## Searching films with (11-20) faces for a target electron affinity

This section searches 12 films with (11-20) faces for one whose electron affinity is 3.33 eV, within 0.05 eV. Each candidate is calculated in turn with LDA in GPAW 26.7.0. The crystal structures had been relaxed with PBEsol before these calculations. Values of the band gap for all candidates come from earlier calculations and are shown here.

| candidate | crystal structure | film | band gap (eV) |
|---|---|---|---|
| CaLiGaAs2(11-20) | P3m1 | 4.2 Å | 1.3 |
| MgBeO2(11-20) | P3m1 | 10.5 Å | 3.4 |
| HgCdTe2(11-20) | P3m1 | 6.9 Å | 1.4 |
| ZnCdSe2(11-20) | P3m1 | 8.3 Å | 1.7 |
| ZnCdTe2(11-20) | R3m | 4.4 Å | 2.3 |
| GeS(11-20) | R3m | 11.3 Å | 0.8 |
| Al2GaAs3(11-20) | P3m1 | 8.0 Å | 1.1 |
| MgCdS2(11-20) | P3m1 | 6.1 Å | 2.5 |
| TlBiTeSe(11-20) | R3m | 6.5 Å | 0.2 |
| CdZnS2(11-20) | R3m | 3.9 Å | 2.5 |
| GaAlAs2(11-20) | – | 8 Å, As at the surface | 1.0 |
| InCuSe2(11-20) | R3m | 8.2 Å | 0.3 |

Since earlier results for films with (11-20) faces show that those with a larger band gap mostly have a smaller electron affinity, the band gap of each candidate offered a guide to where its electron affinity would lie.

Starting with ZnCdSe2(11-20), the calculation gives 4.36 eV. This is too high, so a crystal with a larger band gap is next: MgBeO2(11-20), whose band gap is 3.4 eV. It gives 2.13 eV. The result lies below the target. The next candidate therefore has a smaller band gap: ZnCdTe2(11-20), at 2.3 eV, which gives 3.26 eV. Taken together, the results so far and the rule that guided the search place the band gap of the wanted crystal between 1.7 eV and 2.3 eV. None of the candidates still untried falls within that interval, so the search ends here after three runs. The closest result was that of ZnCdTe2(11-20), at 3.26 eV.